This search finds the thickness of a film with (110) faces that gives ZnTe (zinc blende) an ionisation energy of 5.17 eV, within 0.01 eV. Each run is a PBEsol calculation in ABINIT 10.8.3. No setting other than 4.3, 6.4, 8.6 and 10.7 Å can be run.

A first calculation at 10.7 Å returns 5.14 eV. Since the first run sat at the edge of the available settings and fell short of the target, the search can move in one direction only. 6.4 Å comes next and yields 5.19 eV. Since the target falls between the values at 6.4 Å and 10.7 Å, the run at 8.6 Å, between them, comes next and gives 5.17 eV. That result meets the target of 5.17 eV within the tolerance. The search stops after three runs.